## Search over biaxial strain in the (001) plane for a target volume per atom of Zr2HfTiO8 (C222)

Target: a volume per atom of 13.723 Å³ (tolerance 0.020 Å³) for Zr2HfTiO8 (C222), to be reached by adjusting the biaxial strain in the (001) plane. Method PBEsol, code VASP. Only the settings 0, +1.2, +2.4 and +3.6 % are available for runs.

The search begins at 0 %, which gives 13.379 Å³. Value too low. The correction follows from the fact that stretching a crystal usually gives it more volume, so +2.4 % is run next and gives 13.612 Å³. A straight line through the last two runs reaches the target at about +3.5 %. The nearest available setting is +3.6 %, which gives 13.720 Å³. This matches the target within tolerance. Three runs in total.